For InCuAgSn (P3m1), the aim is to locate the biaxial strain in the (10-10) plane at which the density equals 8.11 g/cm³ within 0.01 g/cm³. The runs below were done with LDA in CP2K. For this question the available runs cover 0, +1, +2 and +3 % only.

At +1 %, the starting point, the calculation yields 8.22 g/cm³. The value so far is too high, and since stretching a crystal usually lowers its density, the next setting to try is +2 %, which gives 8.15 g/cm³. By a linear estimate from the last two runs, the target should lie near +2.6 %. Using the closest available setting, +3 %, gives 8.08 g/cm³. No available setting reaches the target of 8.11 g/cm³ within the tolerance. It falls between the results of the neighbours +2 % and +3 %, of which +3 %, with 8.08 g/cm³, is the closer. Joining the two results with a straight line puts the target at approximately +2.6 %.